# Search of films with (101) faces for a given ionisation energy

Among 10 films with (101) faces, one with an ionisation energy of 4.96 eV, within 0.10 eV, is sought. Candidates are calculated one at a time with PBEsol in GPAW. Earlier calculations provide the band gap of every candidate, listed below.

| candidate | crystal structure | film | band gap (eV) |
|---|---|---|---|
| SnF2(101) | P4_12_12 | 8.6 Å | 3.403 |
| KAlTe2(101) | I4/mcm | 10.7 Å | 1.897 |
| Sc2BiSeBrO3(101) | – | 7 Å, Se at the surface | 2.570 |
| Hf3Se2O4(101) | – | 9 Å, Se at the surface | 1.306 |
| RbInTe2(101) | – | 8 Å, Rb at the surface | 1.351 |
| Zr5S2O8(101) | – | 15 Å, S at the surface | 2.112 |
| SiGe2(101) | I4_1/amd | 11.6 Å, H-capped | 0.898 |
| NaInTe2(101) | I4/mcm | 10.8 Å | 0.896 |
| Hf3S2O4(101) | – | 9 Å, S at the surface | 2.294 |
| InTlTe2(101) | I4/mcm | 5.4 Å | 0.875 |

In earlier results for films with (101) faces, the ionisation energy is mostly higher where the band gap is larger. Candidates are chosen accordingly.

1. First candidate: Hf3Se2O4(101), giving 5.83 eV.
2. Since the value is too high, the search moves to a smaller band gap: InTlTe2(101) (0.875 eV), giving 4.92 eV.

The result is within the tolerance, and this crystal is the one sought.